The target is a minimum direct gap of 1.184 eV for WO3 (P2_1/c), within 0.006 eV. To find the biaxial strain in the (001) plane that gives it, runs with PBEsol in GPAW 26.7.0 with local orbitals were made. At present, runs can be set up at -1, 0, +1 and +2 % only.

At 0 %, the first run gives 1.166 eV. Since the value is too low and the direction is not yet known, a second run follows at +2 %, giving 1.013 eV.

The last step went the wrong way, so the next run is at -1 %, on the other side. It gives 1.181 eV. With this, the search is complete after three runs.